Here we search 13 crystals of two elements for a mean nearest-neighbour distance of 1.922 Å. The tolerance is 0.040 Å. We calculate one candidate after the other with PET-OMAD-S in UPET.

We do not need to calculate the mean atomic mass. It is known for all candidates:

```
candidate	structure	mean atomic mass (u)
SiO2	P6_3/mmc	20.0
KC	Immm	25.6
Rh5Mo	P-62m	101.8
Al3W2	I4/mmm	89.7
PtSe2	Pa-3	117.7
NbAs	NiAs type	83.9
BaPd	Cmcm	121.9
TaS4	P4/mcc	61.8
Zr2C	R-3m	64.8
La3Y	Cu3Au type	126.4
SbF3	Fm-3m	44.7
Si7C	Pmm2	26.1
Si5C3	Pmm2	22.1
```

Earlier results give us a rule of thumb for crystals of two elements. When the mean atomic mass is higher, the mean nearest-neighbour distance is mostly larger too. This guides which candidate we try. We start with SiO2. The result is 1.610 Å. This is too low, so we go to a crystal with a higher mean atomic mass. That is SbF3, with 44.7 u. Its result is 2.426 Å. A linear estimate through the last two points gives a mean atomic mass of about 29.4 u. Among the remaining crystals, Si7C is nearest (26.1 u). We get 2.133 Å. That is too high. So next we pick a crystal with a lower mean atomic mass: Si5C3, at 22.1 u. It gives 1.940 Å. The search is over after four runs: this crystal is the one we were looking for.